So, for NbSi4Ge2C3 (P3m1), we're looking for the pressure where the change in volume per atom comes out at -3.0 %, within 0.4 %. Each run is a PBEsol calculation in GPAW. The runs available to us cover 3, 6, 9 and 12 GPa, and nothing in between.

First we try 12 GPa, which gives -7.3 %.

Because the first run used an extreme setting and undershot, every remaining candidate lies on the same side. Next up is 9 GPa, and it comes out at -5.7 %.

A linear estimate from the last two runs points to about 3.9 GPa. Taking the nearest available setting, 3 GPa, we get -2.1 %.

Now we've bracketed it somewhere between 3 GPa and 9 GPa. The next run is at 6 GPa, between the two, and gives -4.0 %.

No available setting works. The target of -3.0 % lies between the results for 3 GPa and 6 GPa, two neighbouring settings, yet both miss the tolerance. Of the two, 3 GPa is closest with -2.1 %. Drawing a line between them, we would hit the target near 4.4 GPa.

Putting it all together, this table has each run in sequence, first to last.

| pressure (GPa) | change in volume (%) |
|---|---|
| 12 | -7.3 |
| 9 | -5.7 |
| 3 | -2.1 |
| 6 | -4.0 |